Selecting one of the crystals that contain lanthanum by band gap

Among 10 crystals that contain lanthanum, I searched for one with a band gap within 0.100 eV of 1.320 eV, calculating the candidates one at a time with PBE in Quantum ESPRESSO 7.5. Before the calculations, the crystal structures had been relaxed with PBEsol. The table below gives the known mean atomic mass of every candidate.

| candidate | structure | mean atomic mass (u) |
|---|---|---|
| La2CuS4 | I4/mmm | 67 |
| CsLaMoO5 | P4/nmm | 56 |
| LaFeNi4 | P-6m2 | 72 |
| LaTa2AgO7 | I-4m2 | 66 |
| LaScSb | I4/mmm | 102 |
| La4ScIn3O12 | P-1 | 57 |
| LiLaTi2O6 | P4/mmm | 34 |
| LaScO3 | Pnma | 46 |
| LaMg2Pt9 | R-3m | 162 |
| KLaHfBiO6 | F-43m | 66 |

For crystals that contain lanthanum, earlier results indicate that a higher mean atomic mass mostly goes with a smaller value of band gap, and I chose the candidates with this in mind.

1. The first candidate is CsLaMoO5, and its band gap comes out as 3.095 eV.
2. The result lies above the target, so the next candidate was LaFeNi4, with a higher mean atomic mass of 72 u. Its result is 0.000 eV.
3. The result lies below the target, so the next candidate was La4ScIn3O12, with a lower mean atomic mass of 57 u. Its result is 3.556 eV.
4. Since the result is too high, the next candidate has a higher mean atomic mass. I chose La2CuS4 (67 u), which gives 0.000 eV.
5. That is too low, so I turned next to a crystal with a lower mean atomic mass: LaTa2AgO7, whose mean atomic mass is 66 u. It gives 1.279 eV.

The candidate LaTa2AgO7 gives 1.279 eV and meets the target of 1.320 eV, after five runs.